For a set of 12 crystals of three elements, the task is to find one with a band gap of 0.907 eV, within 0.060 eV. Candidates are calculated one by one with G0W0@PBE in VASP 6.6.1. All structures used here had first been relaxed with rev-vdW-DF2.

Each candidate's mean atomic mass is known in advance and is given in the following table.

| candidate | mean atomic mass (u) |
|---|---|
| B3SbN2 (P31m) | 30.37 |
| BaSnO2 (P4/nmm) | 72.01 |
| SiSnC2 (P-6m2) | 42.70 |
| WTeS (R3m) | 114.50 |
| Sc2Ge2Se5 (P-3m1) | 70.00 |
| TiGeO3 (R-3) | 33.70 |
| MgSn3O4 (Cm) | 55.55 |
| Mo4Te5S3 (Pm) | 93.17 |
| W2Te3S (P3m1) | 130.42 |
| GePbS2 (Pmc2_1) | 85.99 |
| LiSbO2 (P4mm) | 40.17 |
| Sn3PbO4 (Cm) | 78.42 |

Among crystals of three elements, a higher mean atomic mass has mostly come with a smaller band gap in earlier results. The search used this to decide which candidate to try. MgSn3O4 is calculated first, with a result of 1.753 eV. Because this is too high, we move to a higher mean atomic mass and calculate GePbS2, whose mean atomic mass is 85.99 u. This gives 1.215 eV. From a straight line through the last two results, the target should lie at a mean atomic mass of about 103.42 u. Mo4Te5S3, at 93.17 u, is the nearest of those left and gives 0.875 eV. This crystal meets the target within the tolerance, which ended the search after three runs.